This section describes how I searched for the strain along [110] under uniaxial stress at which the mean nearest-neighbour distance of BP (zinc blende) equals 1.9540 Å within 0.0007 Å, with calculations at the PBEsol level in GPAW 26.7.0. Only -1.5, -1, -0.5 and 0 % can be used as settings.

Starting at 0 %, I obtain 1.9583 Å.

At this point the result was too high. It is known that stretching a crystal usually moves its atoms apart, so the next run used -1 % and gave 1.9494 Å.

A linear estimate from the last two points gives about -0.48 %, so I chose the nearest available setting, -0.5 %. This yields 1.9538 Å.

That is close enough to the target of 1.9540 Å, and no further runs were needed.